# Finding a suitable volume per atom among crystals that contain iron

Among 12 crystals that contain iron, the aim was to find one with a volume per atom of 11.613 Å³, within 0.090 Å³. Each candidate was calculated separately with EAM in LAMMPS 22 Jul 2025. The following table lists the candidates with their mean atomic mass, which did not need to be calculated.

| candidate | structure | mean atomic mass (u) |
|---|---|---|
| FeNi | C2/m | 57.3 |
| Fe3Co2Ni7 | P-4m2 | 58.0 |
| Fe2NiCu | P4/mmm | 58.5 |
| Fe3Pd4Pt | Pmmm | 98.5 |
| Fe4Co5Pd | Cmmm | 62.4 |
| FeCo4Ni4 | I4/mmm | 58.5 |
| FePd | C2/m | 81.1 |
| Fe3Co10Ni | P3m1 | 58.3 |
| Fe3Ni8Pt | C2/m | 69.3 |
| FeNi9Pt2 | Cmmm | 81.2 |
| Fe3CoNi3 | Imm2 | 57.5 |
| Fe2Pd | P-6m2 | 72.7 |

Since earlier results for crystals that contain iron mostly paired a higher mean atomic mass with a larger volume per atom, this was used to decide which candidate to try.

For the first candidate, FeNi, the volume per atom was 11.295 Å³. This was too low, so a crystal with a higher mean atomic mass was chosen next: Fe4Co5Pd, whose mean atomic mass was 62.4 u. It gave 11.701 Å³. This matched the target of 11.613 Å³, and the search was stopped.